Biaxial strain in the (010) plane and the volume per atom of GeSnTeSe (Pmn2_1): locating a target value

The task is to find the biaxial strain in the (010) plane at which GeSnTeSe (Pmn2_1) has a volume per atom of 27.191 Å³. A deviation of 0.100 Å³ is allowed. Each run is a calculation with rev-vdW-DF2, done in VASP. A calculation is possible at -3, -1.5, 0, +1.5 and +3 %, but at no other setting.

The first run is at 0 %. It gives 27.777 Å³.

The value so far is too high. We know that stretching a crystal usually gives it more volume. So the next setting is −3 %, on the side this points to. It gives 26.542 Å³.

A straight line through the last two runs reaches the target at about −1.4 %. The nearest setting available is −1.5 %. It gives 27.170 Å³.

The result lies within the tolerance. We are done after three runs.